Using UPET 0.3.1 with PET-MAD-S 1.6, the workflow calculates the Young's modulus of 14 crystals of four elements one by one until it finds a value of 298 GPa, within 10 GPa.

The table below lists the mean nearest-neighbour distance of each candidate, as known from earlier calculations.

```
candidate,structure,mean nearest-neighbour distance (Å)
Cu3AgSb4S8,Pm,2.355
CsSr2AsI2,P-6m2,3.381
K2Sn2SbP,P3m1,2.985
Li3TlTeSe2,P4/mmm,2.816
ZrHfNbN3,I4mm,2.214
Cd2SnPbP4,I-4,2.551
AlGaSbAs,I2_12_12_1,2.521
SiGeSn2O8,C2/m,1.857
Na2Mg2CS,P4mm,2.462
Ba2ZnWS6,Fm-3m,2.595
Cd3TeSeS,P3m1,2.632
Nb2MoCN2,P3m1,2.208
W3MoSi7Ge,Cm,2.592
MgSiSbAs,I2_12_12_1,2.504
```

Among crystals of four elements, earlier results show that those with a larger mean nearest-neighbour distance mostly have a lower Young's modulus. This guides the choice of the next candidate. The search starts with K2Sn2SbP, and the calculation gives 43 GPa. With the last result too low, Cu3AgSb4S8 is chosen next for its smaller mean nearest-neighbour distance of 2.355 Å. Its calculation gives 55 GPa. Since the result lies below the target, a crystal with a smaller mean nearest-neighbour distance is taken next: SiGeSn2O8, at 1.857 Å, which gives 322 GPa. This is too high, so the next candidate should have a larger mean nearest-neighbour distance. The choice is Nb2MoCN2, whose mean nearest-neighbour distance is 2.208 Å, and it gives 464 GPa. Here the rule of thumb fails: Nb2MoCN2 moves the result away from the target, showing that the mean nearest-neighbour distance alone does not determine it. The workflow continues with another candidate. Since the result lies above the target, a crystal with a larger mean nearest-neighbour distance is taken next: ZrHfNbN3, at 2.214 Å, which gives 295 GPa. This crystal satisfies the target within the tolerance, which ends the search after five runs.